This search covers 13 crystals of space group P-43m and targets a bulk modulus of 110 GPa within 3 GPa. The bulk modulus is calculated for each candidate in turn, with MACE-MPA-0 in MACE. The table below lists the mean nearest-neighbour distance for every candidate, taken from earlier calculations.

```
candidate,mean nearest-neighbour distance (Å)
TaNbTl6Se8,2.730
AlIn3N4,2.022
GdY3Ni4Sb4,2.762
Li4Mg4As3P,2.645
Mg3Ni3As4,2.462
Zr3Ge4Sn,2.664
In4PN3,2.244
Nb2Cd3P4,2.526
GaIn3Sb4,2.764
Ga3In5Ni4,2.607
In4AsP3,2.602
Ge7C,2.215
Mg3CdO4,2.031
```

We are guided by a trend from earlier results for crystals of space group P-43m: a larger mean nearest-neighbour distance mostly comes with a lower bulk modulus.

The first result, for Zr3Ge4Sn, is 54 GPa. Since the value falls short, we try In4PN3, whose mean nearest-neighbour distance is smaller at 2.244 Å. It gives 108 GPa. This crystal fits the search, and no further candidates need to be checked.